Selecting among crystals of space group P6/mmm by mean nearest-neighbour distance

The aim is to find, among 12 crystals of space group P6/mmm, one whose mean nearest-neighbour distance equals 2.624 Å within 0.020 Å. Candidates are calculated one at a time with AM05, using VASP 6.6.1.

For each candidate, the mean atomic mass is available in advance, as listed below.

```
candidate	mean atomic mass (u)
LaAg2	118.22
LaCu5	76.11
Li5Y	20.60
YNi5	63.73
YCu5	67.77
LaAu2	177.62
LaCo5	72.26
Li3N	8.71
In2Ni3Sn	87.40
In2Ni3Ag	85.60
LaH2F	39.98
LaIr3Ge2	143.47
```

For crystals of space group P6/mmm, earlier results indicate that the mean nearest-neighbour distance is mostly larger where the mean atomic mass is higher. This trend guides the search. We start with LaH2F, which gives 2.355 Å. This is below the target, so a crystal with a higher mean atomic mass is next: In2Ni3Ag, with 85.60 u. It gives 2.584 Å. Drawing a straight line through the last two points gives a mean atomic mass of about 93.57 u for the target. In2Ni3Sn, with 87.40 u, is the nearest of those left and gives 2.595 Å. Being below the target, the result calls for a higher mean atomic mass. The next candidate, LaIr3Ge2 at 143.47 u, gives 2.626 Å. The search is thus complete after four runs, with this crystal as the result.